This search concerns Hf3TaSe2S6 (single layer): which biaxial strain in its plane brings its density of states near the Fermi level to 0.37 states/eV per atom, within 0.02 states/eV per atom? Each run is a calculation with PBEsol in Quantum ESPRESSO 7.5. Runs may be made at 0, +1.5, +3 and +6 %. No other settings are possible.

The first run, at +1.5 %, gives 0.31 states/eV per atom. The result falls short of the target. To find which way to go, a further run is made at +3 %, which gives 0.34 states/eV per atom.

The last step went the right way but not far enough, so the next run is at +6 %. It gives 0.42 states/eV per atom. Since +3 % and +6 % are neighbours among the available settings and bracket the target of 0.37 states/eV per atom without either meeting the tolerance, no suitable setting exists. The better of the pair is +3 %, which gives 0.34 states/eV per atom. A linear fit between the two results puts the crossing at about +4.1 %.